Elemental crystals with a desired Fermi velocity

The target is a Fermi velocity of 6.2 ×10⁵ m/s within 0.5 ×10⁵ m/s. Candidates are 8 elemental crystals, calculated successively with LDA in the unnamed plane-wave code.

Previously calculated mean nearest-neighbour distances of the candidates are given below.

| candidate | structure | mean nearest-neighbour distance (Å) |
|---|---|---|
| Ti | P6/mmm | 2.637 |
| Sn | Pm-3m | 3.005 |
| In | fcc | 3.266 |
| Se | C2/m | 2.653 |
| Au | fcc | 2.861 |
| Ni | P6_3/mmc | 2.419 |
| Cu | P6_3/mmc | 2.487 |
| In | I4/mmm | 3.238 |

The choice is guided by earlier results for elemental crystals: those with a larger mean nearest-neighbour distance mostly have a higher Fermi velocity. In (I4/mmm) is tried first, with a Fermi velocity of 15.4 ×10⁵ m/s. Since the value lies above the target, we turn to Se, whose mean nearest-neighbour distance is smaller at 2.653 Å. It gives 6.0 ×10⁵ m/s. The search stops here: this is the crystal sought.